Which thickness of a film with (110) faces gives Ta2O5 (Cmmm) the wanted band gap

To find the thickness of a film with (110) faces that gives Ta2O5 (Cmmm) a band gap of 2.370 eV within 0.020 eV, I ran PBE calculations in VASP 6.6.1. Runs are possible only at 3.7, 7.4, 11.1 and 14.9 Å.

Run one, at 14.9 Å: 2.309 eV.

With the first run at the limit of the range giving a value that was too low, every remaining setting lies on one side of it. Next in line was 11.1 Å, which gave 2.364 eV. That is within the tolerance of the target, so the search ends here.